Selection among films that contain gallium by minimum direct gap

Among 12 films that contain gallium, which one has a minimum direct gap of 1.86 eV, to within 0.05 eV? Candidates are calculated one after the other with PBEsol in VASP 6.6.1.

Values of the mean nearest-neighbour distance from earlier calculations are available for each candidate and are shown in the table below.

| candidate | crystal structure | film | mean nearest-neighbour distance (Å) |
|---|---|---|---|
| Ga3In2SbAs4(11-20) | R3m | 8.4 Å | 2.4971 |
| GaIn4P5(100) | Imm2 | 8.2 Å | 2.4515 |
| GaInN2(010) | Pmc2_1 | 5.8 Å | 1.9531 |
| Al4GaSb5(010) | Imm2 | 10.9 Å | 2.6549 |
| Ga3AlN4(010) | Cm | 6.3 Å | 1.8567 |
| Sc2AlGaN4(11-20) | P3m1 | 6.6 Å | 1.9197 |
| ScGa2N3(10-10) | – | 8 Å, Sc at the surface | 1.9459 |
| Ga5As2P3(11-20) | R3m | 3.9 Å | 2.3213 |
| GaIn2P3(100) | I-4m2 | 4.0 Å | 2.3966 |
| GaIn3P4(010) | Cm | 8.1 Å | 2.4295 |
| Al2GaP3(11-20) | P3m1 | 7.7 Å | 2.3327 |
| GaAlP2(11-20) | R3m | 3.9 Å | 2.2860 |

For films that contain gallium, previous results indicate that the minimum direct gap is mostly smaller where the mean nearest-neighbour distance is larger. The next candidate is chosen on this basis. For GaAlP2(11-20), the first crystal considered, the calculation gives 2.11 eV. This is too high, so a crystal with a larger mean nearest-neighbour distance is chosen next: GaIn3P4(010), with a mean nearest-neighbour distance of 2.4295 Å. It gives 1.62 eV. On a linear estimate from the last two results, the target corresponds to a mean nearest-neighbour distance of about 2.3592 Å. The candidate nearest to this is Al2GaP3(11-20), at 2.3327 Å, and the calculation gives 1.45 eV. Against the expected trend, Al2GaP3(11-20) lies further from the target than before. The mean nearest-neighbour distance evidently does not determine the result alone, and the search proceeds. Since the result falls short of the target, the next candidate should have a smaller mean nearest-neighbour distance. Ga5As2P3(11-20), at 2.3213 Å, is selected and yields 1.87 eV. This crystal is therefore the one sought, and the search ends after four runs.